Crystals of space group Imm2 that contain carbon: selection by Debye temperature

Which of 12 crystals of space group Imm2 that contain carbon has a Debye temperature of 280.60 K, within 20.00 K? The Debye temperature is calculated for one candidate at a time with MACE-MPA-0 in MACE 0.3.16.

Earlier calculations give the mean nearest-neighbour distance of every candidate, as set out in the following table.

\begin{tabular}{lr}
\hline
candidate & mean nearest-neighbour distance (Å) \\
\hline
W3MoC4 & 2.19 \\
Hf3Ti2Nb2C7 & 2.24 \\
Ti2NbCN2 & 2.12 \\
Zr2VCN2 & 2.20 \\
TaNb3C4 & 2.27 \\
HfTaWC3 & 2.23 \\
GePb3C2 & 2.38 \\
TaNbCS & 2.32 \\
Si3GeC2 & 2.00 \\
TiTaWC3 & 2.17 \\
TiTaNbC3 & 2.20 \\
Nb2V2CN3 & 2.12 \\
\hline
\end{tabular}

Earlier results for crystals of space group Imm2 that contain carbon show that those with a larger mean nearest-neighbour distance mostly have a lower Debye temperature. This guides the choice of candidate.

The search begins with Hf3Ti2Nb2C7, which gives 662.71 K. With the result above the target, GePb3C2 follows, having a mean nearest-neighbour distance of 2.38 Å, which is larger. Its result is 200.58 K. A linear estimate from the last two results places the target near a mean nearest-neighbour distance of 2.36 Å. The closest remaining candidate is TaNbCS, at 2.32 Å, which yields 425.00 K. Outcome: no match found. The results gathered, taken together with the rule that steered the search, place the mean nearest-neighbour distance of the wanted crystal between 2.32 Å and 2.38 Å. No remaining candidate has a mean nearest-neighbour distance in that interval. Closest result: GePb3C2, with 200.58 K.